### Crystals of space group Pmn2_1 screened by band gap

Among 14 crystals of space group Pmn2_1, one with a band gap of 1.70 eV, within 0.20 eV, was sought. Each candidate was calculated in turn with LDA in GPAW 26.7.0. All crystal structures came from an earlier relaxation with PBEsol.

The table below gives the known mean atomic mass of each candidate.

| candidate | mean atomic mass (u) |
|---|---|
| FeAsCl | 55.41 |
| InHO2 | 36.96 |
| InCuAu2Sn4 | 130.89 |
| AlHO2 | 15.00 |
| MgZnO2 | 30.42 |
| GaNi2Sb | 77.22 |
| ZrTiSi2 | 48.82 |
| FePCl | 40.76 |
| GaHO2 | 25.68 |
| Mn2GaB | 47.60 |
| CdPbSe2 | 119.39 |
| V2CoRhGe2 | 68.16 |
| Li3PO4 | 14.47 |
| NiPdSi2 | 55.32 |

The choice of the next candidate was guided by earlier results for crystals of space group Pmn2_1: in these, a higher mean atomic mass was mostly found together with a smaller band gap. The first candidate was AlHO2, with a band gap of 5.98 eV. Being too high, this pointed to a crystal with a higher mean atomic mass. The choice was GaNi2Sb, with 77.22 u, and it gave 0.00 eV. A straight line through the last two results put the target at a mean atomic mass of about 59.53 u. Of the crystals left, FeAsCl came nearest (55.41 u), and it gave 0.33 eV. Being too low, this pointed to a crystal with a lower mean atomic mass. The choice was InHO2, with 36.96 u, and it gave 1.90 eV. This crystal met the target of 1.70 eV and was therefore the one sought.